I search for the biaxial strain in the (0001) plane that brings the volume per atom of ZrMoSe4 (P-6m2) to 21.509 Å³ ± 0.070 Å³, calculating with LDA in SIESTA. Available settings: -2, -1, 0, +1 and +2 %. Calculations at other settings are not possible.

My first run is at 0 %. It gives 21.706 Å³. Result so far: too high. It is known that stretching a crystal usually gives it more volume, which points to -2 %. That run gives 21.086 Å³. Drawing a straight line through the last two results puts the target near -0.6 %. At -1 %, the nearest setting, I obtain 21.375 Å³. I stop here without a hit. The target, 21.509 Å³, falls between the results for the adjacent settings -1 % and 0 %, and neither result is close enough. I record -1 % as the closest, with 21.375 Å³, and a linear estimate of about -0.6 % for the point where 21.509 Å³ would be reached.